Calculations with PBEsol in VASP are used to find the biaxial strain in the (001) plane at which the volume per atom of Mg4MnO5 (I4/mmm) equals 9.715 Å³ to within 0.020 Å³. Calculations are restricted to the settings -2, -1, 0, +1 and +2 %.

A first run at 0 % gives a value of 9.594 Å³.

Status: the value is too low. It is known that stretching a crystal usually gives it more volume. Setting +1 % lies on the side this indicates, and its result is 9.714 Å³.

The search ends here, since the result is close enough to the target. Total: two runs.